### Screening crystals of space group I4/mcm by density

The aim is to find, among 12 crystals of space group I4/mcm, one whose density comes to 6.1 g/cm³, within 0.3 g/cm³. I ran PBEsol in the unnamed code for one candidate at a time. Each candidate is listed below with its mean atomic mass, known in advance.

| candidate | mean atomic mass (u) |
|---|---|
| Pd3Ge | 98.0 |
| TiSi2 | 34.7 |
| LuAgTe2 | 134.5 |
| Ta2B | 124.2 |
| Na2Au | 81.0 |
| In2Pt | 141.6 |
| GaTe | 98.7 |
| Ni2C | 43.1 |
| KInTe2 | 102.3 |
| Ti2Ni | 51.5 |
| Tl2Au | 201.9 |
| AlInTe2 | 99.3 |

The choice of candidates follows earlier results for crystals of space group I4/mcm: there, those whose mean atomic mass is higher mostly have a density that is higher as well.

For the first candidate, Pd3Ge, I obtained 11.2 g/cm³. That is too high, so I moved to a crystal with a lower mean atomic mass: TiSi2, at 34.7 u. It gave 3.7 g/cm³. The last two results place the target at a mean atomic mass of about 55.0 u on a straight line. Nearest among the remaining crystals is Ti2Ni (51.5 u), which gave 6.0 g/cm³. With this result within the tolerance, the search is over after three runs, and this is the crystal I was after.